At which biaxial strain in the (0001) plane does the volume per atom of HfNbCN (R3m) reach 12.01 Å³, within 0.03 Å³? I answer this with PET-MAD-S 1.6 calculations in UPET. Keep in mind that the calculations cover just 0, +1.5, +3 and +4.5 %. Values in between were not computed.

Starting at 0 %, I obtain 11.56 Å³. The current result is too low. I use the fact that stretching a crystal usually gives it more volume to choose the side, and run +1.5 %. The result is 11.78 Å³.

By a straight line through the two most recent points, the target lies at about +3.1 %. At +3 %, the closest setting I can use, I get 11.99 Å³. That is within the tolerance, which ends the search.